For 13 crystals that contain cadmium I look for a density of 4.34 g/cm³, allowing 0.08 g/cm³. The density is calculated in UPET with PET-OMat-S, one candidate after another. Known beforehand is the mean atomic mass of each candidate. It is listed here.

```
candidate            mean atomic mass (u)
Cd5SeS4 (I-4m2)                     76.93
Mg3CdSi2Ge2N8 (P1)                  31.18
Cd4TeSe2S (P1)                      95.91
CdF2 (fluorite)                     50.14
CaCdF4 (P4/mmm)                     38.08
CdCl2 (Pbcn)                        61.10
MnCdTeSe (R3m)                      93.48
Cd2BiAsTe6 (P31m)                  127.43
BaCdSb2 (I4/mmm)                   123.31
Mg2CdSn (F-43m)                     69.93
MnZnCdSe3 (Imm2)                    78.27
Zn3Cd3Te2Se2S2 (Pc)                 84.22
Cd2SnTeSe2 (P3m1)                  104.85
```

For crystals that contain cadmium, earlier results show that a higher density mostly comes with a higher mean atomic mass. This guides my choice among the candidates. Beginning with Cd2BiAsTe6, I get 6.49 g/cm³. The value exceeds the target. Next comes CdF2, with a lower mean atomic mass of 50.14 u, and it gives 6.03 g/cm³. To bring the value down I take Mg3CdSi2Ge2N8, whose mean atomic mass of 31.18 u is lower. It yields 4.38 g/cm³. This crystal meets the target of 4.34 g/cm³, so the search ends here.